## Identification of a crystal with a target surface energy among films that contain gold

A crystal with a surface energy of 0.667 J/m², within 0.030 J/m², was searched for among 11 films that contain gold. To this end, the surface energy was computed with VASP, using PBE, for one candidate at a time. The following table lists the candidates together with their mean nearest-neighbour distance, taken from earlier calculations.

```json
[
  {"candidate": "AuPdSn2(11-20)", "crystal structure": "P-3m1", "film": "4.2 Å", "mean nearest-neighbour distance (Å)": 2.720},
  {"candidate": "LiAuO(100)", "crystal structure": "I4/mmm", "film": "13.8 Å", "mean nearest-neighbour distance (Å)": 1.989},
  {"candidate": "Cu2AuPdSn2(100)", "crystal structure": "I4mm", "film": "8.0 Å", "mean nearest-neighbour distance (Å)": 2.655},
  {"candidate": "AuSn(10-10)", "crystal structure": "NiAs type", "film": "15.3 Å", "mean nearest-neighbour distance (Å)": 2.840},
  {"candidate": "ZnAu(110)", "crystal structure": "CsCl type", "film": "6.7 Å", "mean nearest-neighbour distance (Å)": 2.754},
  {"candidate": "SrAuBi(11-20)", "crystal structure": "P6_3/mmc", "film": "4.9 Å", "mean nearest-neighbour distance (Å)": 2.908},
  {"candidate": "NiAu2Pd(110)", "crystal structure": "P4/mmm", "film": "6.2 Å", "mean nearest-neighbour distance (Å)": 2.664},
  {"candidate": "CuAuSn2(001)", "crystal structure": "Pnnm", "film": "8.7 Å", "mean nearest-neighbour distance (Å)": 2.710},
  {"candidate": "Al2Au(110)", "crystal structure": "antifluorite", "film": "6.4 Å", "mean nearest-neighbour distance (Å)": 2.619},
  {"candidate": "InAgAu3(11-20)", "crystal structure": "P3m1", "film": "4.6 Å", "mean nearest-neighbour distance (Å)": 2.797},
  {"candidate": "AgAu5(100)", "crystal structure": "C2/m", "film": "7.2 Å", "mean nearest-neighbour distance (Å)": 2.915}
]
```

The choice of the next candidate was based on earlier results for films that contain gold, according to which a larger mean nearest-neighbour distance is mostly accompanied by a lower surface energy.

1. A value of 1.117 J/m² was obtained for the first candidate, Al2Au(110).
2. A crystal with a larger mean nearest-neighbour distance was required, since the result was too high. For AgAu5(100), with 2.915 Å, the calculation yielded 0.660 J/m².

This crystal matches the target of 0.667 J/m² within the tolerance and was accordingly taken as the result of the search.